**BiSbTe3 (R3m): setting elastic constant C11 by share of Te replaced by Se**

Target for BiSbTe3 (R3m): elastic constant C11 of 101 GPa, tolerance 1 GPa. The setting varied is share of Te replaced by Se. Calculations use LDA in CP2K. The grid of settings is fixed at 0, 33.3, 66.7 and 100 %, so every run has to use one of these.

At 0 % the result is 83 GPa.

Starting at an end of the range gave a value that was too low. That leaves settings on one side only. The next run uses 66.7 % and gives 96 GPa.

A straight line through the last two runs reaches the target near 92 %. Nearest available setting 100 % gives 101 GPa.

This is within tolerance of the target, so the search ends.